# Which share of Ca replaced by Sr sets the density of Ca4LiGaAs4 (Cm) to a given value

For Ca4LiGaAs4 (Cm), I searched for the share of Ca replaced by Sr that gives a density of 4.259 g/cm³ within 0.030 g/cm³, using PBE in the unnamed code. There are no runs outside 0, 25, 50, 75 and 100 %, so intermediate settings cannot be checked.

At 50 % the result is 3.972 g/cm³.

Below the target, and one run cannot tell which way to move. At 25 %: 3.834 g/cm³.

That step went the wrong way, so next is 75 %, on the other side: 4.144 g/cm³.

Fitting a line through the last two results puts the target near 94 %. I ran the nearest setting, 100 %: 4.276 g/cm³.

The target was 4.259 g/cm³, and this result is within the tolerance, which ends the search.

All runs described above, in the order they were made:

```
share replaced (%),density (g/cm³)
50,3.972
25,3.834
75,4.144
100,4.276
```